The question is at which share of S replaced by Te the lattice parameter c of MgCd2S3 (Imm2) reaches 4.12 Å, within 0.03 Å. I answered it with PET-MAD-S 1.6 calculations in UPET. We can only run at 0, 33.3, 66.7, 83.3 and 100 %, which means the closest match among those is the best we can report.

Starting at 66.7 %, the result is 4.41 Å. The value is above the target, but a single run doesn't show the direction. A second run at 0 % gives 4.11 Å. This one is inside the tolerance, which ends the search. Interpolated between the runs, the setting for exactly 4.12 Å is about 2.2 %.